At which strain along [010] under uniaxial stress does Hf4CoCu (C2/m) reach a volume per atom of 18.22 Å³, within 0.01 Å³? We answer that by running PBE calculations in VASP. Keep in mind that the choices are -1.5, -0.75, 0, +0.75 and +1.5 %. We can't do a run at any other setting.

Starting at 0 %, we get 18.27 Å³. The value so far is too high, and we know that stretching a crystal usually gives it more volume. That points us to −1.5 %, which gives 18.17 Å³. From a straight line through the last two runs, the target should be around −0.75 %. We run at −0.75 %, the nearest available setting, and get 18.22 Å³. This result meets the target within the tolerance, and with three runs made, we're finished.